Calculations with LDA in Quantum ESPRESSO are used to find at which biaxial strain in the (001) plane the mean nearest-neighbour distance of La2Co3Cu3 (Pmmm) equals 2.6349 Å, within 0.0050 Å. Calculations are available only at -2.4, -1.2, 0, +1.2 and +2.4 %.

Starting at −1.2 %, the result is 2.6208 Å.

So far the value is too low. It is known that stretching a crystal usually moves its atoms apart, and this points to 0 % as the next setting. The calculation there gives 2.6469 Å. Since −1.2 % and 0 % are neighbouring settings whose results bracket the target of 2.6349 Å, and neither is within the tolerance, no setting fits. The best available is 0 %, giving 2.6469 Å. Joining the two results by a straight line suggests about −0.6 %.